# The shear modulus of SnS2 (CdI2 type) as a function of the pressure

We seek the pressure at which SnS2 (CdI2 type) attains a shear modulus of 36.0 GPa, within 0.6 GPa, using PBE+D3(BJ) calculations in Quantum ESPRESSO 7.5. Calculations are, however, available only at 0, 1.5, 3, 4.5 and 6 GPa, so the answer must be drawn from these settings alone.

The calculation at 0 GPa returns 23.5 GPa. 1.5 GPa is taken next, because the first run, made at the outermost setting, returned a value that was too low and so left only one direction open. The value at 1.5 GPa is 28.1 GPa. On a linear estimate, the target should be met at approximately 4.1 GPa. The closest setting on offer is 4.5 GPa, and there the result is 33.9 GPa. A linear estimate from the last two points places the target near 5.6 GPa, so the next run is at 6 GPa, the closest setting available. It gives 36.0 GPa. This agrees with the target of 36.0 GPa to within the tolerance, and the search ends after four runs.